The aim is to find, among 15 crystals of space group R3 that contain oxygen, one with a band gap of 6.68 eV within 0.10 eV. Candidates are calculated one after the other with PBEsol0 in VASP 6.6.1. The geometries were taken from an earlier relaxation with PBEsol.

For all candidates, the mean atomic mass is known in advance:

| candidate | mean atomic mass (u) |
|---|---|
| ScAlGa2O6 | 31 |
| Sc2AlBiO6 | 42 |
| ScAlIn2O6 | 40 |
| Mg2TiSiO6 | 22 |
| Y3ScO6 | 41 |
| Cd2GeSnO6 | 51 |
| ScIn3O6 | 49 |
| YGa2InO6 | 44 |
| ScGa3O6 | 35 |
| Sc2AlGaO6 | 28 |
| LiNb2AgO6 | 40 |
| Mg2HfTiO6 | 37 |
| AlBi3O6 | 75 |
| KLiNb2O6 | 33 |
| NiSnBi2O6 | 69 |

Since earlier results for crystals of space group R3 that contain oxygen mostly pair a higher mean atomic mass with a smaller band gap, the candidates are chosen accordingly. A first calculation for KLiNb2O6 gives 4.82 eV. This is too low, so a crystal with a lower mean atomic mass is next: Sc2AlGaO6, with a mean atomic mass of 28 u. It gives 7.26 eV. From a straight line through the two latest results, the target corresponds to a mean atomic mass of roughly 29 u. Among the remaining crystals, ScAlGa2O6 (31 u) is closest. Its result is 6.65 eV. This result lies within the tolerance, so this crystal is the one looked for.